Which of the crystals of space group Pmn2_1 has the wanted band gap

Which of 12 crystals of space group Pmn2_1 has a band gap of 0.986 eV, within 0.100 eV? The band gap is calculated with PBE+D3(BJ) in CP2K, one candidate at a time. Earlier calculations already give the formation energy of each candidate. The table below lists them.

| candidate | formation energy (eV/atom) |
|---|---|
| In2AsP | -0.198 |
| SrCaH4 | -0.631 |
| CaPbH4 | -0.097 |
| InAuSbCl | -0.214 |
| Al2AsP | -0.526 |
| Bi2S2ICl | -0.680 |
| BaCaH4 | -0.574 |
| In2PN | 0.017 |
| Sb2TeSI2 | -0.443 |
| Zn2SeS | -0.750 |
| Sb2SeSI2 | -0.503 |
| Si2SnC | 0.348 |

In earlier results for crystals of space group Pmn2_1, those with a higher formation energy mostly had a smaller band gap. This rule shapes which candidate comes next.

First up is In2AsP, with a result of 0.000 eV.

That is too low, so the next candidate should have a lower formation energy. The choice is Sb2SeSI2, whose formation energy is -0.503 eV/atom. It gives 1.364 eV.

A linear estimate from the last two results points to a formation energy near -0.418 eV/atom. The closest remaining candidate is Sb2TeSI2, with -0.443 eV/atom. Its result is 0.920 eV.

This crystal is the one the search was looking for.